The target is a volume per atom of 12.20 Å³, within 0.30 Å³, among 11 crystals of three elements. Calculations with MACE-MPA-0 in MACE were done for one candidate at a time. For each candidate, the known mean atomic mass is shown in the table below.

| candidate | structure | mean atomic mass (u) |
|---|---|---|
| NiPtRh6 | P-6m2 | 109 |
| Ti4CuPd | P4/mmm | 60 |
| SiGe3O8 | P2/m | 31 |
| EuRh2Si2 | I4/mmm | 83 |
| ZnCo2Se4 | spinel | 71 |
| Pt2TeSe | P4/mmm | 149 |
| LuSc2N3 | P-3m1 | 51 |
| ZnCo2As | Heusler | 65 |
| Mn2AlAs3 | P-6m2 | 60 |
| HfCo2Pt2 | I4/mmm | 137 |
| TiTaAl4 | Amm2 | 56 |

Previous results indicate that, for crystals of three elements, those with a higher mean atomic mass tend to have a larger volume per atom as well. I used this to select the candidates. The calculation for NiPtRh6, the first candidate, gives 14.01 Å³. As this is too high, a crystal with a lower mean atomic mass was needed, and EuRh2Si2, at 83 u, gives 17.58 Å³. EuRh2Si2 gives a result further from the target, which goes against the rule of thumb and shows that the mean atomic mass is not all that counts. The search continues below. Since the result is too high, I moved to SiGe3O8, whose mean atomic mass is lower at 31 u, and this gives 9.29 Å³. The last two results give a linear estimate of about 49 u for the mean atomic mass. Among those left, LuSc2N3 comes nearest at 51 u, and its result is 12.15 Å³. As this falls within the tolerance, this crystal is the one sought, and no further crystals were examined.